Looking through films with (11-20) faces that contain phosphorus for the ionisation energy we are after

Here is the question. Which of these 12 films with (11-20) faces that contain phosphorus has an ionisation energy of 3.78 eV, within 0.10 eV? We calculate the ionisation energy one candidate at a time, with PBEsol in GPAW 26.7.0. First, the known values. Earlier calculations give each candidate's mean nearest-neighbour distance, as listed here.

```
candidate,crystal structure,film,mean nearest-neighbour distance (Å)
AlBP2(11-20),P3m1,3.5 Å,1.98
In4SbAsP2(11-20),–,"9 Å, As at the surface",2.59
KZnP(11-20),P6_3/mmc,6.1 Å,2.55
SrZn2P2(11-20),P-3m1,4.0 Å,2.46
Cd2PI(11-20),P3m1,4.3 Å,2.53
BeSiP2(11-20),–,"11 Å, P at the surface",2.15
AlGa2As2P(11-20),P3m1,10.0 Å,2.40
K2Be2AsP(11-20),P-6m2,7.6 Å,2.41
K4ZnAsP(11-20),R3m,5.6 Å,2.74
InBAsP(11-20),P3m1,7.4 Å,2.11
In3As2P(11-20),P3m1,8.5 Å,2.57
Ba2PCl(11-20),R-3m,4.6 Å,2.96
```

For films with (11-20) faces that contain phosphorus, a larger mean nearest-neighbour distance mostly goes with a lower ionisation energy. That is what earlier results show. So it guides which candidate we pick.

Take AlBP2(11-20) first. It gives 5.58 eV. That is too high. So we want a crystal whose mean nearest-neighbour distance is larger. We take K2Be2AsP(11-20), with a mean nearest-neighbour distance of 2.41 Å. It gives 3.77 eV. That result falls inside the tolerance. The search ends here with this crystal, after two runs.